Using PBEsol in the unnamed code, we will calculate the density of 8 crystals of space group Pm-3m one by one until we find one at 4.72 g/cm³, allowing a deviation of 0.30 g/cm³.

Before starting, here is the mean atomic mass of each candidate, which is already known.

| candidate | mean atomic mass (u) |
|---|---|
| K | 39 |
| Y | 89 |
| Cl | 35 |
| In | 115 |
| ZnCo3C | 51 |
| Bi | 209 |
| Zr | 91 |
| Lu | 175 |

For crystals of space group Pm-3m, earlier results show a common pattern: when the mean atomic mass is higher, the density is mostly higher as well. Let's use that to pick candidates.

The first candidate is Lu, and its density comes out as 9.50 g/cm³.

That is too high, so next is a crystal with a lower mean atomic mass: Y, at 89 u. It gives 4.55 g/cm³.

This crystal matches the target, which ends the search after two runs.